Which of these 9 crystals of 5 elements has an effective hole mass of 0.42 mₑ? We accept anything within 0.07 mₑ and check candidates one by one with SCAN calculations in VASP. We took the structures as relaxed with PBEsol and did not relax them again.

Here is the band gap for each candidate, known from earlier calculations:

| candidate | structure | band gap (eV) |
|---|---|---|
| NaLiTaNbO6 | R3 | 3.6 |
| Y2Sc4AlGaN8 | Fmmm | 0.8 |
| ScFeBiSbO6 | R3 | 1.7 |
| BaSrC4S4N4 | C2 | 4.1 |
| BaSrZrTiO6 | Pmmm | 2.7 |
| HfTiSnPbO6 | F-43m | 2.5 |
| YAlGaBiO6 | R3 | 3.2 |
| Sc2Al2GaInN6 | P1 | 2.5 |
| YScTaNbO8 | P2 | 4.1 |

Earlier results give a useful rule for crystals of 5 elements: where the band gap is larger, the effective hole mass is mostly larger as well. We let this guide the choice.

1. First up is YScTaNbO8, with an effective hole mass of 1.96 mₑ.
2. The result exceeds the target, so a smaller band gap is needed. HfTiSnPbO6 has 2.5 eV and gives 0.43 mₑ.

That settles it: this is the crystal we were looking for, found after two runs.